# Finding a crystal of chosen ionisation energy among films that contain silicon

Among 10 films that contain silicon, the task is to find a crystal whose ionisation energy is 3.2 eV to within 0.1 eV. The ionisation energy is calculated with PBE, in CP2K, candidate by candidate. The geometries used were relaxed with PBEsol in advance. Below is the band gap of each candidate, taken from earlier calculations.

```
candidate	crystal structure	film	band gap (eV)
Si2Ge3C(010)	Cm	7.2 Å	0.189
SiGeO4(010)	P2_1/c	4.3 Å	3.176
HfSiC2(11-20)	R3m	8.2 Å	0.751
SiS2(110)	I-42d	9.7 Å	2.431
MgSiO3(100)	Pnma	4.9 Å	3.325
Si2As2O(010)	Cmc2_1	12.6 Å	0.544
Mg2Si(111)	antifluorite	14.6 Å	0.735
ZnSiN2(100)	Pna2_1	10.5 Å	2.172
ZrSiC2(10-10)	P6_3mc	14.2 Å	0.247
NbSiC2(11-20)	P6_3mc	6.4 Å	0.511
```

In films that contain silicon, as earlier results show, a higher ionisation energy mostly accompanies a larger band gap. The search uses this as a guide. First comes HfSiC2(11-20). Its ionisation energy is 3.8 eV. The last result is too high, so a crystal with a smaller band gap comes next: ZrSiC2(10-10), at 0.247 eV. It gives 3.2 eV. Close enough to 3.2 eV, so this crystal is the one looked for.